Finding the share of Se replaced by S at which GaSe (single layer) reaches a chosen band gap

The aim here is a band gap of 3.119 eV for GaSe (single layer), accurate to 0.030 eV, and the setting to vary is the share of Se replaced by S. All runs use HSE06@PBE in GPAW. Before these calculations, the structures had been relaxed with a different method, PBE. It is worth stating the constraint explicitly: the only settings available for runs are 0, 16.7, 66.7, 83.3 and 100 %.

At 66.7 %, the starting point, the result is 2.976 eV. That is too low, and from one run we cannot tell which way to go. So we try 100 % as well, which gives 3.130 eV. That lies within the tolerance of the target, so the search ends here.